From a set of 13 crystals that contain antimony, a crystal with a Debye temperature of 212.1 K, within 6.0 K, is to be found. For this, PBEsol calculations in VASP are carried out on one candidate after another.

The table below lists the mean nearest-neighbour distance of each candidate, as obtained in earlier calculations.

```
candidate	structure	mean nearest-neighbour distance (Å)
Al2Ga2SbAs3	P3m1	2.4809
MgAuSb	half-Heusler	2.7934
Ga5InSb3As3	Cm	2.5207
Al3SbAsP	C222_1	2.4504
Hf4CoIr3Sb4	P-43m	2.6475
InB4Sb4P	I-4	2.1892
AlGa2InSb3P	Pm	2.5390
AlIn3Sb4	P-43m	2.7378
Al4SbAs2P	Cm	2.4391
Al5Sb4P	Imm2	2.5519
In4SbAs2P	I-42m	2.6092
VFeSb	half-Heusler	2.4778
Li9BiSb2	Immm	2.8167
```

The choice of the next candidate is guided by earlier results for crystals that contain antimony, in which a larger mean nearest-neighbour distance is mostly accompanied by a lower Debye temperature.

1. For In4SbAs2P, the first candidate, the result is 235.6 K.
2. The result lies above the target. Moving to a larger mean nearest-neighbour distance, the next candidate is AlIn3Sb4 (2.7378 Å), which gives 208.5 K.

The result matches the target of 212.1 K within the tolerance, so this crystal is the one sought, found after two runs.